## Finding the share of As replaced by N that gives GaInAs2 (P-4m2) a chosen mean nearest-neighbour distance

The task is to find the share of As replaced by N at which GaInAs2 (P-4m2) has a mean nearest-neighbour distance of 2.1640 Å, within 0.0200 Å, using PET-OMAD-S in UPET. Calculations are available only at 0, 25, 50, 75 and 100 %.

The search starts at 0 %, which gives 2.5143 Å. At the first setting, which lies at one end of those available, the value is too high. It follows that the next candidate is 50 %. This run gives 2.1627 Å. That is close enough to 2.1640 Å. The search needed two runs in all. Interpolating between the runs gives about 49.8 % for exactly 2.1640 Å.